# Pressure as a means of setting the lattice parameter c of ZnSnO2 (P4mm)

The aim is to identify the pressure for which ZnSnO2 (P4mm) exhibits a lattice parameter c of 3.860 Å within 0.040 Å. The calculations employ vdW-DF-cx as implemented in SIESTA. The available runs are restricted to settings of 0, 1.5, 3 and 6 GPa.

The first run, at 6 GPa, gives 3.759 Å.

The value obtained so far is too low. Since pressure usually shortens the lattice parameters, the next run used 3 GPa, which gave 3.959 Å. The target of 3.860 Å lies between the results for 3 GPa and 6 GPa, which are neighbouring settings, but neither result falls within the tolerance. The closer of the two is 3 GPa, at 3.959 Å. Linear interpolation between them reaches the target at approximately 4.5 GPa.